Selecting from crystals of space group P6_3/mmc by transverse speed of sound

This section searches 14 crystals of space group P6_3/mmc for one with a transverse speed of sound of 2.53 km/s, within 0.10 km/s, calculating one candidate at a time with PET-OMat-S in UPET.

Below, each candidate appears with its known mean atomic mass.

| candidate | mean atomic mass (u) |
|---|---|
| TiAs | 61 |
| Nb2AlN | 57 |
| NbVN2 | 43 |
| Zr2TaC | 94 |
| MoN | 55 |
| Ti4CrN3 | 36 |
| MgCuP | 40 |
| Zr2VC | 61 |
| Zr2NbC | 72 |
| GaInO3 | 47 |
| Nb2Al3Pt | 77 |
| Si | 28 |
| ScTi2N | 39 |
| V3AlC2 | 34 |

Among crystals of space group P6_3/mmc, a higher mean atomic mass has mostly gone with a lower transverse speed of sound in earlier results, and the search uses this as a guide.

The search begins with TiAs, which gives 3.42 km/s. Since the result is too high, the next candidate has a higher mean atomic mass. Nb2Al3Pt, with 77 u, gives 3.49 km/s. For Nb2Al3Pt, the value moved the wrong way despite the mean atomic mass, which shows that the mean atomic mass does not decide everything. The search continues from here. Since the result is too high, the next candidate has a higher mean atomic mass. Zr2TaC, with 94 u, gives 2.45 km/s. This is the crystal that was looked for, and the search ends here.